**Search over biaxial strain in the (001) plane for the minimum direct gap of InP (zinc blende)**

Search over biaxial strain in the (001) plane for InP (zinc blende). Goal: minimum direct gap = 0.63 eV within 0.01 eV. Runs: SCAN, VASP 6.6.1. Before the runs, all structures had been relaxed with PBE. Runs are available only at -2, -1, 0, +1 and +2 %.

Start at 0 %. Result: 0.75 eV. High by more than the tolerance. Second point at -2 %: 0.79 eV. Reverse direction, to +1 %: 0.63 eV. Result 0.63 eV at +1 %, within tolerance. Search ends.